Out of 10 crystals that contain selenium we seek one whose band gap is 0.9 eV to within 0.1 eV, computing the band gap for one candidate at a time with PBE in FLEUR. Before these calculations, the crystal structures had been relaxed with PBEsol. Known values of the mean atomic mass for the candidates are as follows.

```
candidate      structure  mean atomic mass (u)
Mg3Se2S             Imm2                 43.82
NaCrSe2             R-3m                 58.23
ZnCdSe2            P-4m2                 83.93
MgZn2CdSe4            Cm                 72.92
SnPbSeO2            I4mm                 87.38
CdSe         zinc blende                 95.69
Hg3PbTe2Se2           Cm                152.76
MgHg4Se5           I-4m2                122.15
Nb2P2SeS            Imm2                 59.80
TaInSe2            P-6m2                113.43
```

For crystals that contain selenium, earlier results suggest that the mean atomic mass and the band gap mostly move in opposite directions. Candidates with a higher mean atomic mass are therefore expected to have a smaller band gap. Nb2P2SeS is calculated first, and its band gap is 0.0 eV. Since the value is too low, the next crystal should have a lower mean atomic mass. The choice is Mg3Se2S, at 43.82 u, and it yields 2.8 eV. The straight line through the two latest results reaches the target at a mean atomic mass near 54.66 u, so NaCrSe2, at 58.23 u the nearest remaining choice, is calculated next. It gives 0.9 eV. With this the search is complete. This crystal meets the target of 0.9 eV within the tolerance.